Which of the crystals with the antifluorite structure has the wanted density

The task is to find, among 8 crystals with the antifluorite structure, a crystal with a density of 9.7 g/cm³, to within 0.3 g/cm³. Each candidate is calculated separately with revTPSS in VASP 6.6.1.

The mean atomic mass is already known for every candidate. It is listed below.

| candidate | mean atomic mass (u) |
|---|---|
| In2Au | 142.2 |
| Ga2Au | 112.1 |
| Al2Au | 83.6 |
| Rb2Se | 83.3 |
| Al2W | 79.3 |
| Mg2Sn | 55.8 |
| K2Te | 68.6 |
| Cd2Ge | 99.1 |

In earlier results for crystals with the antifluorite structure, crystals with a higher mean atomic mass mostly show a higher density. The choice of candidate follows this trend. First in line is Rb2Se. The calculated density is 3.1 g/cm³. Too low. To bring the value up, we move to a higher mean atomic mass. The next candidate is In2Au with 142.2 u, and it gives 10.1 g/cm³. We are above the target, so the next crystal should have a lower mean atomic mass. Ga2Au fits, with 112.1 u, and gives 9.9 g/cm³. The result lies within the tolerance, so we have found the crystal we wanted after three runs.